Search among films with (010) faces for a target ionisation energy

Which of 10 films with (010) faces has an ionisation energy of 3.57 eV within 0.10 eV? Candidates are calculated one after the other with LAK in VASP 6.6.1. Structures were taken from a prior relaxation with PBE. Values of band gap for each candidate, from earlier calculations, are listed below.

```
candidate,crystal structure,film,band gap (eV)
HfTiO4(010),P2_1/m,7.3 Å,4.0
Al2InP3(010),–,"12 Å, P at the surface",1.7
SnO2(010),–,"12 Å, O at the surface",1.5
Ta2O5(010),Cmmm,6.6 Å,2.6
K2TaAgS4(010),Fddd,6.8 Å,2.8
Ge3TeSeS(010),Cm,4.0 Å,1.3
Lu2YSc3In3N9(010),–,"7 Å, Lu at the surface",1.7
TaTlS3(010),Pnma,7.1 Å,2.5
Ge2Sn2Te3Se(010),Cm,10.8 Å,0.8
LuSc2N3(010),Immm,9.2 Å,0.6
```

Earlier results for films with (010) faces show that those with a larger band gap mostly have a higher ionisation energy. This guides the choice of candidates.

1. TaTlS3(010) is calculated first and gives 6.34 eV.
2. Above target. Next is LuSc2N3(010), with a smaller band gap (0.6 eV). Result: 3.63 eV.

The crystal therefore matches the target, and no further candidates are needed.